The question addressed is which of 9 sheets that contain selenium has an electron affinity of 4.014 eV, within 0.030 eV. The electron affinity is calculated one candidate at a time with r2SCAN+D4 in VASP. Relaxation of the crystal structures was carried out earlier with PBE+D3(BJ).

Below, the candidates are listed together with their band gap, known from earlier calculations.

| candidate | form | band gap (eV) |
|---|---|---|
| Ga2SeS | 2 layers | 2.2 |
| Bi2Se3 | 2 layers | 0.8 |
| In2SeS | 2 layers | 1.6 |
| Bi2Sb4Te6Se3 | 2 layers | 0.6 |
| Al2SeS | turned 180°, Se over S | 2.1 |
| Bi2Sb4Te3Se6 | 2 layers | 0.7 |
| MgIn2Se4 | 2 layers | 1.0 |
| Sb2Se3 | 3 layers | 0.9 |
| As2Se3 | 2 layers | 0.9 |

In choosing candidates, use is made of earlier results for sheets that contain selenium, in which a smaller electron affinity was mostly found where the band gap was larger.

A first calculation was made for Ga2SeS, giving 3.678 eV.

The value is too low. The search moves to a smaller band gap. For In2SeS, with 1.6 eV, the result is 4.646 eV.

According to a straight line through the last two results, a band gap of about 2.0 eV is needed. The nearest remaining candidate, Al2SeS (2.1 eV), gave 4.006 eV.

With this result, the crystal sought is identified, and the search is stopped.